# Finding the biaxial strain in its plane that gives GeSb2Te4 (single layer) a target band gap

Target: a band gap of 0.33 eV for GeSb2Te4 (single layer), within 0.01 eV. I vary the biaxial strain in its plane and calculate with PBE, using GPAW. Runs are possible at -0.75, 0, +0.75 and +1.5 % only.

The first run, at +0.75 %, gives 0.26 eV. Too low, direction unknown. I try −0.75 % and get 0.40 eV. A linear estimate gives about 0.00 %. I take 0 %, the nearest setting, and get 0.33 eV. Done. 0 % gives 0.33 eV, close enough to 0.33 eV.